Solving for strain along [100] under uniaxial stress: the volume per atom of BaZnSO (Cmcm)

At which strain along [100] under uniaxial stress does the volume per atom of BaZnSO (Cmcm) reach 20.237 Å³, within 0.010 Å³? MACE-MPA-0 calculations in MACE 0.3.16 answer this. Only -3, -2, -1 and 0 % are available as settings for the runs.

At −3 %, the first calculation yields 19.993 Å³. The current result is too low. We use the fact that stretching a crystal usually gives it more volume and choose −2 % as the next setting. This run gives 20.069 Å³. A straight line through the last two runs reaches the target at about +0.2 %. The nearest available setting, 0 %, gives 20.236 Å³. With this run the target 20.237 Å³ is met within the tolerance. The search is complete after three runs.